## Matching a wanted band gap within a set of crystals of space group C2

The question is which of 12 crystals of space group C2 has a band gap of 2.59 eV, within 0.20 eV. We calculate the band gap one candidate at a time, with HSE06 in VASP 6.6.1. The geometry of each crystal comes from an earlier relaxation with PBEsol.

We already know the mean atomic mass of all candidates, as follows.

```
candidate,mean atomic mass (u)
NbVAg6O8,57.4
TiC2O6,18.7
MgZn2CdSi2O8,32.3
ZrSi2O6,27.0
CuAg3Hg2Sn2Te8,127.9
ZrHfSn2Se8,94.9
BaTi2O5,39.1
TiSn3Se2S6,62.9
Ti2SiO6,24.4
Mg3Zn2HgO6,41.7
Ta4AsP3,111.5
Ga4Ag2As2Se3S,76.1
```

We are guided by earlier results for crystals of space group C2, in which those with a higher mean atomic mass mostly show a smaller band gap.

For Ta4AsP3, the first candidate, the band gap is 0.00 eV. That is too low, so we turn to a crystal with a lower mean atomic mass: TiSn3Se2S6, whose mean atomic mass is 62.9 u. It gives 0.79 eV. The result falls short of the target. Next comes MgZn2CdSi2O8, with a lower mean atomic mass of 32.3 u, and it gives 4.43 eV. The straight line through the two most recent results meets the target at a mean atomic mass near 47.8 u. So Mg3Zn2HgO6 is next, at 41.7 u, and it gives 2.50 eV. This is the crystal we were looking for, and the search ends here.